Selecting one of the crystals that contain ruthenium by its density of states near the Fermi level

MS2 calculations in VASP are run on 12 crystals that contain ruthenium, one at a time, until one shows a density of states near the Fermi level of 0.14 states/eV per atom within 0.03 states/eV per atom. Before these calculations, the structures were relaxed with r2SCAN.

The table lists the known mean atomic mass of every candidate.

```
candidate           mean atomic mass (u)
Ti2CoRuSb2 (R3m)                   83.21
Rh2Ru (Immm)                      102.30
TiAl6Ru3 (Amm2)                    51.30
PdRuGe (P4/nmm)                    93.37
Al4CuRu (P4/mmm)                   45.42
Al4NiPt2Ru (Cmmm)                  82.23
Ru3SiGe4 (P3m1)                    77.73
HfRu3N4 (C2/m)                     67.22
Sr2TiRuO6 (P4/mmm)                 42.02
Sr2HfRuO6 (C2/m)                   55.08
Cu4Ru (R-3m)                       71.05
TiTaNb2Ru4 (Amm2)                 102.36
```

In earlier results on crystals that contain ruthenium, the density of states near the Fermi level was mostly higher for those with a higher mean atomic mass. This trend guides the choice.

1. We begin with Al4NiPt2Ru. Its density of states near the Fermi level comes out as 0.33 states/eV per atom.
2. Since the value exceeds the target, we pick HfRu3N4, with a lower mean atomic mass of 67.22 u. Its result is 0.53 states/eV per atom.
3. The rule of thumb fails for HfRu3N4, whose result is further from the target. Since the mean atomic mass does not tell the whole story, the search continues. To bring the value down, the next choice has a lower mean atomic mass: Sr2TiRuO6, with 42.02 u, giving 0.16 states/eV per atom.

With this result, the crystal fits the target of 0.14 states/eV per atom, and no further candidates are needed. The search took three runs.